## A search among crystals with the Heusler structure that contain nickel for a wanted value of density

To find a density of 5.86 g/cm³, within 0.20 g/cm³, among 11 crystals with the Heusler structure that contain nickel, I ran PBE calculations in GPAW for one candidate after another. Each candidate's mean atomic mass, which was available beforehand, is given below.

\begin{tabular}{lr}
\hline
candidate & mean atomic mass (u) \\
\hline
AlNi2Mo & 60 \\
Ni2RuSi & 62 \\
TaAl2Ni & 73 \\
LiAl2Ni & 30 \\
MnNi2Si & 50 \\
NbAl2Ni & 51 \\
Al2NiCu & 44 \\
MnNi2Sn & 73 \\
Ni2RuSn & 84 \\
Ni2RuPb & 106 \\
Ni2RuGe & 73 \\
\hline
\end{tabular}

For crystals with the Heusler structure that contain nickel, previous results indicate that the mean atomic mass and the density tend to rise together: where the mean atomic mass is higher, the density is mostly higher as well. This informs the order of candidates.

For the first candidate, Ni2RuPb, the density comes out as 12.13 g/cm³. That is too high, so the next candidate should have a lower mean atomic mass: NbAl2Ni, at 51 u. It gave 5.83 g/cm³. This crystal is therefore the one that was sought.